**Candidates among crystals of space group P3m1 that contain sulfur for a chosen band gap**

The search covers 13 crystals of space group P3m1 that contain sulfur, and ends when a candidate with a band gap of 1.8 eV, within 0.1 eV, is found. Each PBEsol calculation is done in VASP 6.6.1.

Each candidate's formation energy is already known from earlier work and is given in the table below.

```
candidate   formation energy (eV/atom)
MgCu5Se3S3                      -0.326
Mg3CdS4                         -1.216
Mg2Zn3CdS6                      -0.960
Zn4SeS3                         -0.767
Zn2BeCd3S6                      -0.684
Zn4CdS5                         -0.755
HfTiSO                          -1.949
MgZn5Se3S3                      -0.825
Cd5PbS6                         -0.553
ZnHgPbS3                        -0.371
Hg4Se3S                         -0.182
Cd4Se3S                         -0.568
ReWTeS9                          0.196
```

Earlier results for crystals of space group P3m1 that contain sulfur show that those with a higher formation energy mostly have a smaller band gap, which guides the choice of candidate.

Starting with Zn2BeCd3S6, the result is 1.4 eV. Too low, so MgZn5Se3S3 is chosen next for its lower formation energy of -0.825 eV/atom. Its result is 1.5 eV. A straight line through the last two results puts the target at a formation energy of about -1.248 eV/atom. Of the candidates left, Mg3CdS4 comes nearest (-1.216 eV/atom), and it gives 2.2 eV. A linear estimate from the last two results points to a formation energy of roughly -0.993 eV/atom. The closest remaining candidate is Mg2Zn3CdS6, at -0.960 eV/atom, which gives 1.7 eV. This is the crystal that matches 1.8 eV, so the search finishes here.